The goal is the pressure that brings the lattice parameter c of TaGaPb2N4 (P4mm) to 7.583 Å, with a tolerance of 0.009 Å. The runs use PBEsol in Quantum ESPRESSO. We can run calculations only at 0, 3, 6 and 9 GPa.

At 0 GPa, the first calculation yields 7.702 Å. The current result is too high, and pressure usually shortens the lattice parameters. The next run therefore uses 6 GPa and yields 7.582 Å. With the result inside the tolerance around the target of 7.583 Å, the search finishes after two runs. By interpolation, the runs give about 5.95 GPa as the setting for exactly 7.583 Å.